Using PBE in VASP 6.6.1, candidates among 14 crystals that contain vanadium are calculated one by one until one has a volume per atom within 0.50 Å³ of 9.72 Å³.

Known in advance is the mean atomic mass of every candidate:

```
candidate           mean atomic mass (u)
V3Os3Si2Ge (Ima2)                   94.7
YV4Tl8 (I4/mmm)                    148.3
Mg2VAu5B2 (P4/mbm)                 110.6
V7Ru6C8 (P6/m)                      50.4
V2Al9Pb3 (P-3m1)                    69.0
TaVP2 (Imm2)                        73.5
V5CoAs3 (P6_3/mcm)                  59.8
V10CdFe2Sn3 (Pmmm)                  68.1
TiV3O8 (Imm2)                       27.4
TiVCu2 (Pmm2)                       56.5
VGeP3 (Pnma)                        43.3
Sm6V2Ga (Immm)                     119.3
TmVMn4Fe7 (Imm2)                    63.9
VZn4Be8 (I4/mmm)                    29.6
```

Guide for the choice: in earlier results for crystals that contain vanadium, the volume per atom is mostly larger where the mean atomic mass is higher.

1. The first candidate is V5CoAs3, with a volume per atom of 13.45 Å³.
2. To bring the value down, TiV3O8 is taken next, since its mean atomic mass is lower (27.4 u). The result is 10.19 Å³.

The search therefore ends here, after two runs, with the crystal that reaches 9.72 Å³.